This search concerns Cd (hcp). We want the shear strain between [0001] and [11-20] at which its product of resistivity and mean free path is 10.82 ×10⁻¹⁶ Ω m², within 0.07 ×10⁻¹⁶ Ω m². All runs use PBEsol in the unnamed code. Pick the setting from this list: 0, +1.5, +3 and +4.5 %. Other values cannot be run.

First we calculate at 0 %. This gives 12.17 ×10⁻¹⁶ Ω m². The result of the first run, at an end setting, is too high. This leaves settings on one side only. So +1.5 % is the next choice. It gives 11.87 ×10⁻¹⁶ Ω m².

The step helped, but not enough. The next run is further on, at +3 %. It gives 11.23 ×10⁻¹⁶ Ω m². A straight line through the last two runs reaches the target at about +4.0 %. The nearest available setting is +4.5 %. It gives 10.82 ×10⁻¹⁶ Ω m². The result is within the tolerance. The search is done.

The table below lists all runs in the order in which they were made.

| strain (%) | resistivity × mean free path (×10⁻¹⁶ Ω m²) |
|---|---|
| 0 | 12.17 |
| 1.5 | 11.87 |
| 3 | 11.23 |
| 4.5 | 10.82 |